Aim: find among 11 crystals that contain vanadium one whose formation energy is -2.9082 eV/atom, within 0.0800 eV/atom. Candidates are run one by one with PBEsol in the unnamed plane-wave code.

The mean atomic mass of every candidate is already known and is listed below.

```
candidate      structure  mean atomic mass (u)
VMo2Si2N5            R3m                 36.90
V2GeC               C2/m                 46.63
V2O5                C2/c                 25.98
ZrTiVN3             P3m1                 38.68
Ti3VO8              Immm                 26.88
HfNbVMoO8           Pmmm                 45.52
Sr5V5Si6              Cm                 53.83
V2O3                R-3c                 29.98
NbVCS                R3m                 46.98
Li4TaNbVBiO12         R3                 37.68
TiVSn2S8            C2/m                 49.39
```

Previous results suggest that, for crystals that contain vanadium, the formation energy is mostly higher where the mean atomic mass is higher. Candidates are picked with this in mind.

First up is ZrTiVN3, which gives -1.6136 eV/atom. Too high. Moving to a lower mean atomic mass, we try Ti3VO8 (26.88 u), which gives -2.9199 eV/atom. This is the crystal we were looking for, so the search stops here.